For ZnO (zinc blende), the aim is to find the thickness of a film with (110) faces at which the band gap becomes 1.150 eV, within 0.010 eV. This was done with TPSS, using VASP. The crystal structures were relaxed beforehand with a different method, r2SCAN. I should say that runs are possible at 6.4, 8, 9.7 and 11.3 Å and at nothing in between.

The first run, at 8 Å, gave 1.315 eV.

This is above the target, but a single run doesn't show which way to move. A second run at 11.3 Å gave 1.149 eV.

That meets the target within the tolerance, so there was no need to go further. In all, the search used two runs.